Data for crystals of space group P-43m: locating a given volume per atom

The aim is to find which of 11 crystals of space group P-43m has a volume per atom of 27.735 Å³, to within 0.700 Å³. The volume per atom is calculated with PET-OMAD-S in UPET, one candidate at a time. For every candidate, the mean atomic mass is known in advance:

```json
[
  {"candidate": "NbCu3S4", "mean atomic mass (u)": 51.47},
  {"candidate": "Sc3GaN4", "mean atomic mass (u)": 32.58},
  {"candidate": "Si3C5", "mean atomic mass (u)": 18.04},
  {"candidate": "Ga3InSb4", "mean atomic mass (u)": 101.38},
  {"candidate": "Si4Ge3Sn", "mean atomic mass (u)": 56.12},
  {"candidate": "Li3NbS4", "mean atomic mass (u)": 30.25},
  {"candidate": "Na2Cd3Se4", "mean atomic mass (u)": 77.68},
  {"candidate": "Ga3AlAs4", "mean atomic mass (u)": 66.98},
  {"candidate": "Cu3PSe4", "mean atomic mass (u)": 67.19},
  {"candidate": "Cd4Te3S", "mean atomic mass (u)": 108.06},
  {"candidate": "In4PN3", "mean atomic mass (u)": 66.53}
]
```

In earlier results for crystals of space group P-43m, a larger volume per atom was mostly found where the mean atomic mass was higher. This relation, limited to crystals of space group P-43m, is used to select candidates.

The search starts with Ga3InSb4, which gives 29.999 Å³.

This is too high, so the next candidate has a lower mean atomic mass: Cu3PSe4, with 67.19 u. It gives 20.021 Å³.

That falls short, so the next candidate is Na2Cd3Se4, with a higher mean atomic mass of 77.68 u. The calculation gives 27.764 Å³.

Being within the tolerance, this crystal satisfies the search, and no further candidates are examined.